Searching crystals of space group R-3m for a chosen mean nearest-neighbour distance

This example searches 10 crystals of space group R-3m for a mean nearest-neighbour distance of 2.291 Å, within 0.040 Å. Using UPET 0.3.1 with PET-MAD-S 1.6, we calculate the candidates one by one.

The mean atomic mass is already known for every candidate and is listed in the table below.

```
candidate   mean atomic mass (u)
TiNb                          70
ZrTiGe2                       71
AlGaAu                        98
Sc3InN4                       38
HfTi2Nb2N5                    53
TiZnH6                        15
K4TaAlCl12                    44
ZnCdC2N4                      32
RbLuF4                        56
InAuN2                        85
```

Earlier results for crystals of space group R-3m show that those with a higher mean atomic mass mostly have a larger mean nearest-neighbour distance, and this guides the choice of candidates.

We begin with TiZnH6. Its mean nearest-neighbour distance comes out as 1.593 Å.

That is too low, so the next candidate should have a higher mean atomic mass: RbLuF4, at 56 u. It gives 2.284 Å.

This matches the target within the tolerance, so this crystal is the one we were looking for.